Using UPET 0.3.1 with PET-OMAD-S, we look for the pressure at which the Young's modulus of TiB2 (P6/mmm) comes to 604.76 GPa, to within 2.00 GPa. At settings other than 0, 2.5, 5 and 7.5 GPa, no runs can be done.

The search begins at 0 GPa, with a result of 555.11 GPa. With the first run at a limit of the range and its value too low, the remaining choices all lie on one side. The run at 5 GPa yields 589.09 GPa.

A straight line through the last two runs reaches the target at about 7.3 GPa. The nearest available setting, 7.5 GPa, gives 604.66 GPa. This falls within the tolerance, so the search for 604.76 GPa ends with three runs.